The target is an elastic constant C13 of 114.49 GPa, with a tolerance of 6.00 GPa. The candidates are 10 crystals of three elements. The elastic constant C13 comes from PET-OMAD-S calculations in UPET, one crystal at a time. Earlier calculations give the volume per atom of each candidate. They are listed below.

<table>
<tr><th>candidate</th><th>volume per atom (Å³)</th></tr>
<tr><td>Ta3SiC2 (P6_3/mmc)</td><td>12.6</td></tr>
<tr><td>NaCdSb (P4/nmm)</td><td>27.0</td></tr>
<tr><td>Ge3Sn3N8 (P-6)</td><td>14.1</td></tr>
<tr><td>MgSnN2 (R3m)</td><td>14.1</td></tr>
<tr><td>Ta3SiGe2 (P-3m1)</td><td>17.3</td></tr>
<tr><td>MgPb3S4 (R-3m)</td><td>23.6</td></tr>
<tr><td>InCuO2 (P6_3/mmc)</td><td>13.7</td></tr>
<tr><td>AlIn3As4 (P3m1)</td><td>26.9</td></tr>
<tr><td>Al2GaN3 (I4/mmm)</td><td>8.7</td></tr>
<tr><td>HfAlC2 (P4/mmm)</td><td>11.3</td></tr>
</table>

For crystals of three elements, the elastic constant C13 mostly falls as the volume per atom rises. Earlier results show this. The choice of the next candidate follows it. The first candidate is MgSnN2. Its elastic constant C13 comes out at 60.68 GPa. This is too low. A crystal with a smaller volume per atom is next: Al2GaN3, with 8.7 Å³. It gives 176.26 GPa. A linear estimate from the last two results gives a volume per atom of about 11.6 Å³. The closest remaining candidate is HfAlC2, at 11.3 Å³. The result is 111.07 GPa. This crystal is the match. The search took three runs.